Which of 8 crystals with the wurtzite structure has a band gap of 1.49 eV, within 0.06 eV? To answer this, the band gap is computed with revPBE, using Quantum ESPRESSO 7.5, for one candidate at a time. Structural relaxation was done separately, with PBEsol, before the properties were calculated.

For all candidates, the mean atomic mass is available in advance, as shown below.

```
candidate	mean atomic mass (u)
ZnSe	72
ZnS	49
GaSb	96
ZnTe	96
InAs	95
InSb	118
InP	73
ZnO	41
```

For crystals with the wurtzite structure, earlier results show a general trend: where the mean atomic mass is higher, the band gap is mostly smaller. This trend guides the choice.

For the first candidate, InSb, the calculated band gap is 0.00 eV.

The result lies below the target, so the search turns to InP, whose mean atomic mass of 73 u is lower. Its calculated value is 0.82 eV.

This is too low, so the next candidate should have a lower mean atomic mass: ZnS, with 49 u. It gives 2.45 eV.

A straight line through the last two results places the target at a mean atomic mass of about 63 u. Of the remaining candidates, ZnSe comes nearest, with 72 u, and it gives 1.51 eV.

That result is within the tolerance, so this is the crystal that was sought.